The question here is at which biaxial strain in the (001) plane the strain normal to the plane of ZrTi2Pb3O9 (P4mm) reaches −3.01 %, within 0.40 %, and we answer it with PBEsol calculations in VASP 6.6.1. Runs are only possible at the following settings: -2, -1, +1 and +2 %.

The first run, at +1 %, gives −1.67 %. Our current value is too high. Physics points the way here: a crystal that is stretched in a plane usually gets thinner across it. Following that, we moved to +2 % and obtained −2.93 %. The result is within the tolerance, which completes the search after two runs.